Using MACE-MPA-0+D3(BJ) in MACE, the biaxial strain in the (001) plane is varied until the in-plane stress of Mg2SeS (P-4m2) lies within 0.09 GPa of 0.80 GPa. The available settings were limited to -2, -1, +1 and +2 %.

The search begins at -2 %, with a result of -1.03 GPa. It is known that more stretching needs more tensile stress. With the current value too low, this points to -1 %, and the result there is -0.48 GPa. A straight line through the last two runs reaches the target at about +1.3 %. The nearest available setting is +1 %, which gives 0.46 GPa. Drawing a straight line through the last two results puts the target at about +1.7 %. Of the available settings, +2 % is nearest, and it gives 0.86 GPa. Here the target of 0.80 GPa is met within the tolerance, after four runs in total.